## Selecting one of the crystals of the Cu3Au type by its Debye temperature

Among 9 crystals of the Cu3Au type, the aim is to find one whose Debye temperature is 178.9 K, within 9.0 K. Each candidate is calculated in turn with AM05 using SIESTA 5.4.2. The table below gives the mean atomic mass of every candidate, which is known in advance.

```
candidate	mean atomic mass (u)
NaIn3	92
LiLa3	106
InAg3	110
NaHg3	156
Fe3Au	91
NaCd3	90
NaPb3	161
Co3Au	93
NaSn3	95
```

For crystals of the Cu3Au type, earlier results suggest that the Debye temperature is mostly lower where the mean atomic mass is higher. The choice of candidates follows this trend.

Starting with NaSn3, the Debye temperature comes out at 158.8 K. The value falls short of the target. Next is NaCd3, which has a lower mean atomic mass (90 u), and it gives 176.2 K. Since the value is within the tolerance, this crystal is the answer, and no further crystals need to be checked.